Tuning the mean nearest-neighbour distance of In4As3P (P-43m) through the biaxial strain in the (001) plane

The question addressed by these GFN1-xTB calculations in tblite 0.8.0 is at which biaxial strain in the (001) plane the mean nearest-neighbour distance of In4As3P (P-43m) equals 2.606 Å, within a tolerance of 0.001 Å. Only the settings 0, +0.8, +1.6 and +2.4 % were available for the runs.

A first calculation at 0 % returns 2.602 Å. At this point the result is too low. It is known that stretching a crystal usually moves its atoms apart. This points the search toward +0.8 %, where the value is 2.606 Å. This is within the tolerance of the target, so the search ends here.